Our aim was to tune the biaxial strain in the (001) plane until the mean nearest-neighbour distance of FeCoB2 (Pmc2_1) came within 0.0040 Å of 1.9087 Å. All runs were done in VASP with PBEsol. Only the settings -3.6, -2.4, -1.2 and 0 % were possible for the runs.

The first run, at −1.2 %, gives 1.9339 Å. Our current value is too high. From physics we expect that stretching a crystal usually moves its atoms apart. Following that, we chose −3.6 %, and it gave 1.8986 Å. A linear estimate based on the last two runs gives about −2.9 %. We ran −2.4 %, as close to that as possible, and obtained 1.9172 Å. The target of 1.9087 Å lies between the results for −3.6 % and −2.4 %, which are neighbouring settings, but neither result is within the tolerance. The closest one is −2.4 % with 1.9172 Å. A straight line between the two results would reach the target at about −2.9 %.